### The biaxial strain in the (010) plane that gives GaAlN2 (Pm) a chosen strain normal to the plane

Runs with PET-MAD-S 1.6 in UPET search for the biaxial strain in the (010) plane that brings the strain normal to the plane of GaAlN2 (Pm) to −1.237 %, within 0.100 %. At -2.4, -1.2, +1.2 and +2.4 % a run is possible, and at no other setting.

Starting at −2.4 % yields 1.649 %. The value so far is too high. Since a crystal that is stretched in a plane usually gets thinner across it, the next setting is −1.2 %. It gives 0.772 %. Drawing a straight line through the last two results puts the target at about +1.5 %. The run at +1.2 %, the nearest setting, gives −0.675 %. From the last two runs, a linear estimate gives roughly +2.1 %. +2.4 % is the nearest setting on offer, and it yields −1.261 %. That is within the tolerance of the target, so the search ends.